This search covered 14 crystals of space group Cm and sought a Debye temperature of 461.1 K, within 10.0 K. Each candidate was calculated individually with SevenNet-0 using SevenNet. The volume per atom of each candidate, known from earlier calculations, is listed below.

| candidate | volume per atom (Å³) |
|---|---|
| MgGeO3 | 11.272 |
| ZrSiN2O | 14.595 |
| Si3GeSn6 | 29.580 |
| TiTaNbAl9 | 15.985 |
| Si5Ge3PbC3 | 16.198 |
| VMo2Si5Ge | 13.697 |
| AlGaInAs3 | 25.525 |
| NbW2CN2 | 10.703 |
| MgZn4O5 | 12.390 |
| Zr4Se3S5 | 24.959 |
| Al2NiCu | 12.809 |
| WMo7N8 | 10.288 |
| ZnCd4HgS6 | 25.322 |
| AlGa5Sb5P | 28.444 |

Among crystals of space group Cm, a larger volume per atom had mostly gone with a lower Debye temperature in earlier results, and this was used to select the next candidate.

1. For Si3GeSn6, calculated first, the Debye temperature came out as 191.3 K.
2. This result was too low, so a crystal with a smaller volume per atom was taken next: VMo2Si5Ge, with 13.697 Å³, gave 452.1 K.

The candidate VMo2Si5Ge met the target of 461.1 K with 452.1 K, after two runs.